### Tuning the change in volume per atom of AlGa2InSb4 (Cm) by pressure

The question here is which pressure gives AlGa2InSb4 (Cm) a change in volume per atom of -6.5 %, within 0.4 %, and we settled it with PBEsol calculations in Quantum ESPRESSO. Calculations are available only at 1.5, 3, 4.5 and 6 GPa, so the answer is limited to these settings.

The search began at 4.5 GPa, where the value is -7.4 %. That falls short of the target. To learn which way to move, we ran a second calculation at 6 GPa, with a result of -9.3 %. That step went the wrong way, so we moved to 1.5 GPa, on the other side, which gives -2.9 %. With the target between the values at 1.5 GPa and 4.5 GPa, we tried 3 GPa, between the two, which yields -5.3 %. No setting meets the tolerance. The target of -6.5 % lies between the results at the neighbouring settings 3 GPa and 4.5 GPa, but neither is close enough. The nearest is 4.5 GPa, with -7.4 %, and a straight line between the two results reaches the target at about 3.9 GPa.